Which of the crystals of two elements has the wanted degree of spin polarisation near the Fermi level

Task: among 12 crystals of two elements, identify one whose degree of spin polarisation near the Fermi level is 64.94 % to within 3.00 %. The degree of spin polarisation near the Fermi level is obtained with SCAN+rVV10 calculations in VASP, one crystal at a time.

Each candidate's mean atomic mass is already available and is listed here.

```
candidate           mean atomic mass (u)
FePt (P4/mmm)                     125.46
FeO (rock salt)                    35.92
AlFe3 (Fm-3m)                      48.63
FeSe (rock salt)                   67.41
MnCu3 (Cu3Au type)                 61.39
NiO (CsCl type)                    37.35
VO2 (P4_2/mnm)                     27.65
MnAu3 (Cu3Au type)                161.46
MoO2 (P4_2/mnm)                    42.65
FeNi (P4/mmm)                      57.27
MnO (wurtzite)                     35.47
FeS (rock salt)                    43.95
```

Earlier results suggest that, for crystals of two elements, a higher mean atomic mass usually comes with a lower degree of spin polarisation near the Fermi level, so we choose accordingly.

Candidate 1 is FeNi, with a degree of spin polarisation near the Fermi level of 54.01 %. Too low. We therefore take MoO2, whose mean atomic mass is lower (42.65 u), and obtain 100.00 %. A straight line through the last two results puts the target at a mean atomic mass of about 53.80 u. Of those left, AlFe3 is nearest (48.63 u) and gives 64.40 %. We have found the crystal matching 64.94 %, after three runs.